Searching among crystals of four elements for a chosen longitudinal speed of sound

The aim of this search is to find which of 13 crystals of four elements has a longitudinal speed of sound of 4.255 km/s, within 0.100 km/s. The longitudinal speed of sound is calculated with PET-OMAD-S in UPET 0.3.1 for one candidate at a time.

The mean nearest-neighbour distance of each candidate, known from earlier calculations, is listed in the table below.

| candidate | structure | mean nearest-neighbour distance (Å) |
|---|---|---|
| Ti2NiPtGe2 | P-4m2 | 2.469 |
| Mg6Te3Se2S | P-62m | 2.762 |
| MgCdC2O6 | R-3 | 1.472 |
| SrTiB4C4 | P4/m | 1.736 |
| AlIn4BAs6 | P3m1 | 2.467 |
| Si4Ge3SnC2 | Cm | 2.079 |
| GaIn3Te3Se | Cm | 2.921 |
| AlGa2AsP2 | I-4m2 | 2.381 |
| Cd2HgSe2S | Imm2 | 2.586 |
| Ba2TiMoO6 | P4/mmm | 2.149 |
| CsK3Pd2Cl8 | Fmmm | 2.570 |
| PdPt3SiGe3 | I4mm | 2.497 |
| In6SbAs4P | P3m1 | 2.629 |

Earlier results suggest a useful rule for crystals of four elements: where the mean nearest-neighbour distance is larger, the longitudinal speed of sound is mostly lower. The search followed this rule in choosing candidates. For CsK3Pd2Cl8, the first candidate, the longitudinal speed of sound is 2.785 km/s. As this is below the target, the next candidate is Ba2TiMoO6, whose mean nearest-neighbour distance of 2.149 Å is smaller. Its calculation yields 6.844 km/s. A straight line through the last two results puts the target at a mean nearest-neighbour distance of about 2.418 Å. Of the remaining candidates, AlGa2AsP2 comes nearest, with 2.381 Å, and it gives 5.736 km/s. The value exceeds the target, and the search therefore moves to a larger mean nearest-neighbour distance. For PdPt3SiGe3, with a mean nearest-neighbour distance of 2.497 Å, the result is 4.206 km/s. The result agrees with the target of 4.255 km/s within the tolerance, and the search among the crystals ends here.